At which biaxial strain in the (11-20) plane does the volume per atom of Ga2In5As3P4 (R3m) reach 26.9 Å³, within 0.1 Å³? This was determined with PBE calculations in VASP. Only the settings 0, +1, +2 and +3 % were accessible in the calculations.

Starting at +1 %, the calculation yields 26.5 Å³. The value obtained so far is too low. Since stretching a crystal usually gives it more volume, the next run uses +2 %, which gives 26.9 Å³. The result meets the target of 26.9 Å³ within the tolerance, which ends the search.